**Finding the pressure that gives KNi2PBr (I4mm) a chosen change in volume per atom**

For KNi2PBr (I4mm), the change in volume per atom depends on the pressure. The search seeks a change in volume per atom of -2.3 %, within 0.3 %. The calculations use VASP with PBE. The possible settings are 1, 2, 3 and 4 GPa. Values between them were not calculated.

A first calculation at 4 GPa yields -7.9 %. A result that is too low at an extreme setting leaves settings on one side only. The search therefore continued with 3 GPa. This run gave -6.2 %. A linear estimate from the last two runs puts the target near 0.7 GPa. The closest setting is 1 GPa, which gives -2.3 %. This is within the tolerance, and the search ended.